The question is at which share of Pb replaced by Sn the lattice parameter b of HgPb3Te3Se (Amm2) reaches 11.8956 Å, within 0.0100 Å. I answered it with calculations using PBEsol in VASP 6.6.1. Settings other than 0, 33.3, 66.7 and 100 % could not be run, so only those values are covered.

The first run, at 0 %, gives 12.1202 Å.

With the first run at the end of the range already too high, the search could only move one way. Running 33.3 % gave 12.0360 Å.

The last two results, joined by a straight line, hit the target at roughly 89 %. So next is 100 %, giving 11.8912 Å.

With that, the target is met within tolerance and no further runs are needed.